### Dependence of the density of FePt3 (P4/mmm) on pressure

This section finds, by PBEsol calculations in Quantum ESPRESSO 7.5, the pressure at which the density of FePt3 (P4/mmm) comes within 0.02 g/cm³ of 19.06 g/cm³. Calculations are available only at 0, 1.5, 3, 4.5 and 6 GPa.

Starting at 0 GPa, the value obtained is 18.64 g/cm³. It is known that pressure raises the density. As the value so far is too low, the search continued with 1.5 GPa. The result was 18.75 g/cm³. The straight line through the previous two results meets the target at roughly 5.7 GPa, so the next run is at 6 GPa, the closest setting available. It gives 19.05 g/cm³. This is within the tolerance of the target, and the search ends.